The strain along [11-20] under uniaxial stress that gives YNi4B (P6/mmm) a chosen density

The task is to find the strain along [11-20] under uniaxial stress that brings the density of YNi4B (P6/mmm) to 7.68 g/cm³, within 0.01 g/cm³. Each run uses PBEsol in VASP. Only the settings -1.5, 0, +1.5 and +3 % are available for this search.

The first run, at 0 %, gives 7.73 g/cm³.

The current value is too high. It is known that stretching a crystal usually lowers its density. This points the search to +1.5 %, and the run there gives 7.68 g/cm³.

With this result inside the tolerance, the search concludes after two runs.